## Crystals that contain fluorine screened for a given shear modulus

The question was which of 11 crystals that contain fluorine would give a shear modulus of 5.12 GPa, with a tolerance of 0.80 GPa. Candidates were calculated one after the other with MACE-MPA-0 in MACE. Earlier calculations had given the mean nearest-neighbour distance for every candidate. The values were as follows.

```
candidate	structure	mean nearest-neighbour distance (Å)
ZrZnF6	Fm-3m	2.04
MnGa2FeF10	C2/m	1.92
CoNiF4	Cmmm	2.04
KMnF3	cubic perovskite	2.32
CrCoCl2F2	Cmmm	2.19
NaMnF3	cubic perovskite	2.28
RbMnF3	cubic perovskite	2.34
MgZn2CoF8	P-1	2.04
Cs3CuF5	P4/mbm	2.41
Cs2NaMoF6	Fm-3m	2.37
MnTlF3	cubic perovskite	2.34
```

Earlier results for crystals that contain fluorine showed that those with a larger mean nearest-neighbour distance mostly had a lower shear modulus, and this guided the choice of candidates. MnGa2FeF10 was taken first, and its shear modulus came out at 38.76 GPa. Because the last result was too high, Cs3CuF5, with a larger mean nearest-neighbour distance of 2.41 Å, was calculated next and gave 5.46 GPa. This was the crystal we had been looking for, and the search ended there.